Search for a target Young's modulus among crystals of space group Pmmm

Among 9 crystals of space group Pmmm, one is sought whose Young's modulus equals 182 GPa within 9 GPa. Each candidate is calculated in turn with PET-OMat-S in UPET. For each candidate, the volume per atom has already been calculated. These values are given in the table that follows.

```
candidate    volume per atom (Å³)
CuPd3                       14.53
MnFe2Ni7Pt2                 12.03
HfTaGa4                     17.30
PtIrWMo                     15.23
NbCr5C6                      9.07
HfV3O8                      10.95
TiTaNb2O8                   11.94
TiCu2Mo                     13.93
Hf2RuWN4                    10.87
```

For crystals of space group Pmmm, earlier results show a general trend: where the volume per atom is larger, the Young's modulus is mostly lower. This trend guides the choice.

The search begins with HfV3O8, and the calculation gives 272 GPa.

This is too high, so the next candidate should have a larger volume per atom: TiCu2Mo, with 13.93 Å³. It gives 142 GPa.

The last two results, joined by a straight line, indicate a volume per atom of about 13.01 Å³. The next candidate is therefore MnFe2Ni7Pt2, whose volume per atom of 12.03 Å³ is closest, and the calculation gives 237 GPa.

The interval from 12.03 Å³ to 13.93 Å³ is where, according to the results and the guiding rule, the volume per atom of the wanted crystal should lie. None of the candidates not yet computed falls inside it, and the search therefore ended without a result. Its closest approach was TiCu2Mo, at 142 GPa.